Selecting among crystals that contain selenium by effective hole mass

Among 10 crystals that contain selenium, the one with an effective hole mass of 0.363 mₑ, within 0.009 mₑ, was sought by calculating one candidate after another with LDA in SIESTA 5.4.2. Before these calculations, all structures were relaxed with HSE06. Previous calculations supply the band gap for all candidates, listed in the table that follows.

```
candidate    structure  band gap (eV)
Li2AlGaSe4         I-4           2.49
AlGaAg2Se4         I-4           0.74
Mg3Hg2Se5        I-4m2           0.65
NbAg3Te3Se        Ima2           1.05
AlGaCu2Se4         I-4           0.60
Ca2Mg4Se3S3       P2/c           2.36
MgZnSe2            R3m           1.58
Ca2Mg4Se3S3       P2/m           2.50
CaMg2Se3         P-3m1           2.30
Zn2Cd2SeS3         R3m           1.10
```

The choice of candidates was guided by a trend seen earlier for crystals that contain selenium: where the band gap is larger, the effective hole mass is mostly larger as well.

For Ca2Mg4Se3S3 (P2/c), the first candidate, the calculated effective hole mass is 0.439 mₑ. To bring the value down, the search moves to a smaller band gap and takes CaMg2Se3 (2.30 eV), which gives 0.365 mₑ. This is the crystal the search was looking for, so no further candidates were examined.